### AlInTe2 (R-3m): uniaxial stress against strain along [11-20] under uniaxial stress

We look for the strain along [11-20] under uniaxial stress at which AlInTe2 (R-3m) has a uniaxial stress of 0.51 GPa. A deviation of up to 0.10 GPa is accepted. Each run is a PBEsol calculation with SIESTA. Runs are only possible at -2.4, -1.2, +1.2 and +2.4 %.

At -2.4 %, the first calculation gives -1.10 GPa. The search stands at a value that is too low. It is known that more stretching needs more tensile stress. Following that, the next setting is -1.2 %. It gives -0.48 GPa. From a linear estimate, the target lies at about +0.7 %. We pick +1.2 %, the nearest available setting, and get 0.52 GPa. That is within the tolerance of the target. The search ends here.

Below is a record of each run. The first row is the first run made.

| strain (%) | uniaxial stress (GPa) |
|---|---|
| -2.4 | -1.10 |
| -1.2 | -0.48 |
| 1.2 | 0.52 |